For FeCo2Pt (Pmm2), the density should reach 12.208 g/cm³, within 0.008 g/cm³. The strain along [010] under uniaxial stress needed is found with PET-OMat-S in UPET 0.3.1. Calculations are available only at 0, +0.8, +1.6 and +2.4 %.

At +0.8 %, the first run gives 12.262 g/cm³.
So far the result is too high, and stretching a crystal usually lowers its density. The search therefore continues with +2.4 %, giving 12.160 g/cm³.
By a straight line through the last two points the target lies at about +1.65 %. The run at +1.6 %, nearest to it, gives 12.212 g/cm³.
This is within the tolerance, so the search ends after three runs.